### Screening crystals that contain tantalum for a given minimum direct gap

We search 11 crystals that contain tantalum for a minimum direct gap of 6.37 eV, within 0.20 eV. Each candidate is calculated in turn with GLLB-SC in GPAW 26.7.0. A separate relaxation with PBEsol gave the crystal structures used here. The mean atomic mass of each candidate is already known. The table lists it.

\begin{tabular}{lrr}
\hline
candidate & structure & mean atomic mass (u) \\
\hline
TaAlO4 & P2/c & 45 \\
TaCu3S4 & P-43m & 62 \\
Li2TaNbO6 & C2 & 38 \\
TaCu3Te4 & P-43m & 110 \\
YScTa2O8 & P2 & 52 \\
NaTaO3 & R3c & 50 \\
ScTaO4 & P2/c & 48 \\
K2TaNbO6 & Amm2 & 45 \\
TaCu3Se3S & R3m & 80 \\
TaNbO5 & I4mm & 51 \\
KNaTa2O6 & Amm2 & 52 \\
\hline
\end{tabular}

In earlier results for crystals that contain tantalum, the mean atomic mass and the minimum direct gap mostly move in opposite directions. A higher mean atomic mass thus points to a smaller minimum direct gap. This guides the choice.

1. We start with NaTaO3. The calculated minimum direct gap is 5.15 eV.
2. This is too low. So a crystal with a lower mean atomic mass is next: Li2TaNbO6, with a mean atomic mass of 38 u. It gives 6.43 eV.

This is the crystal that was sought.